**Search over biaxial strain in the (010) plane for a prescribed volume per atom in Cr3Ru3P2 (Pm)**

Target: a volume per atom of 12.633 Å³ (tolerance 0.020 Å³) for Cr3Ru3P2 (Pm), adjusted through the biaxial strain in the (010) plane. Method: PBEsol, VASP. Calculations are available only at -1, 0, +1 and +2 %.

A first run was made at 0 %. It gives 12.406 Å³.

It is known that stretching a crystal usually gives it more volume. As the value so far is too low, the next run used +2 % and yielded 12.643 Å³.

This is within the tolerance, and the search ends after two runs.

An interpolation between the runs gives about +1.92 % as the setting for exactly 12.633 Å³.